The task: find the strain along [001] under uniaxial stress that gives AlGaInAs3 (Pmm2) a band gap of 0.95 eV, within 0.01 eV. We calculate with r2SCAN+D3(BJ) in VASP. The geometries are those relaxed with PBEsol, not with the method used for the values. The runs exist for -0.75, 0, +0.75 and +1.5 %, and for no other settings.

The search starts at 0 %, with a result of 0.98 eV. The result lies too high. A single run cannot show the trend. We test −0.75 % and get 1.01 eV. The last two runs give a linear estimate of about +0.75 %. We choose +0.75 %, the closest setting, and find 0.95 eV. The result is within the tolerance, so no further run is needed.